Suppose we need AlP (zinc blende) with a volume per atom of 20.569 Å³, within 0.020 Å³. Which strain along [110] under uniaxial stress achieves this? Calculations with PBEsol in Quantum ESPRESSO will tell. Calculations are available only at the following settings: -1.6, -0.8, 0, +0.8 and +1.6 %.

We begin at -1.6 % and obtain 20.271 Å³.
The value so far is too low. Because stretching a crystal usually gives it more volume, the next setting should lie on the side this indicates, so we try -0.8 %. It gives 20.352 Å³.
Next, a straight line through the two latest points suggests about +1.34 %. The nearest available choice, +1.6 %, yields 20.579 Å³.
Since this result is within the tolerance of the target, no further run is needed.